## Finding the pressure at which Lu (hcp) reaches a target lattice parameter c

Target: a lattice parameter c of 5.36 Å ± 0.01 Å for Lu (hcp). Runs with r2SCAN in the unnamed code vary the pressure until the target is met. Runs are possible only at 0, 2, 4 and 8 GPa.

At 0 GPa, the first result is 5.44 Å.

The current result is too high. It is known that pressure usually shortens the lattice parameters. This points to 4 GPa, which gives 5.29 Å.

A straight line through the last two runs reaches the target near 2.1 GPa. The nearest available setting is 2 GPa, which gives 5.36 Å.

With this result inside the tolerance, the search ends. It takes three runs in all.